# Finding the biaxial strain in the (001) plane that gives SrI2 (fluorite) a chosen mean nearest-neighbour distance

At which biaxial strain in the (001) plane does the mean nearest-neighbour distance of SrI2 (fluorite) reach 3.48 Å, within 0.01 Å? Calculations with PBE in Quantum ESPRESSO answer this. Calculations are available only at the following settings: -1.5, 0, +1.5 and +3 %.

The first run, at -1.5 %, gives 3.46 Å. The value so far is too low. Since stretching a crystal usually moves its atoms apart, the next setting should lie on the side this indicates, so we try +1.5 %. It gives 3.51 Å. A linear estimate from the last two runs puts the target at about -0.3 %. The nearest setting we can use is 0 %, and it gives 3.48 Å. The result lies within the tolerance, so no further runs are needed.